13 films with (110) faces are candidates. Goal: ionisation energy 5.52 eV within 0.10 eV. The ionisation energy of each is computed in turn with PBEsol in SIESTA.

Previously calculated band gaps of the candidates are as follows.

| candidate | crystal structure | film | band gap (eV) |
|---|---|---|---|
| ZnGeAs2(110) | I-42d | 8.1 Å | 0.410 |
| LiMgSb(110) | half-Heusler | 6.7 Å | 0.181 |
| Li2Zn3InN3(110) | – | 10 Å, In at the surface | 1.080 |
| InAs(110) | zinc blende | 17.2 Å | 0.507 |
| NaAgO(110) | I4/mmm | 19.9 Å | 1.400 |
| Si4SO7(110) | – | 12 Å, S at the surface | 3.118 |
| Sc2In3N5(110) | – | 8 Å, Sc at the surface | 0.000 |
| BiVO4(110) | I4_1/amd | 10.3 Å | 2.395 |
| ScCoTe(110) | half-Heusler | 8.4 Å | 0.193 |
| GaAlP2(110) | Pmc2_1 | 10.0 Å | 1.508 |
| CuCl(110) | zinc blende | 16.9 Å | 1.541 |
| GeSn(110) | zinc blende | 6.5 Å, H-capped | 1.077 |
| KCl(110) | CsCl type | 13.2 Å | 4.723 |

The choice relies on earlier results for films with (110) faces: where the band gap is larger, the ionisation energy is mostly higher. Candidate 1, Li2Zn3InN3(110): ionisation energy 4.10 eV. That is too low. Next comes a crystal with a larger band gap: BiVO4(110), at 2.395 eV. It gives 7.52 eV. By a linear estimate from the last two results, the target lies at about 1.626 eV in band gap. Next is CuCl(110) (1.541 eV): 5.45 eV. This is the crystal that was sought. The search ends.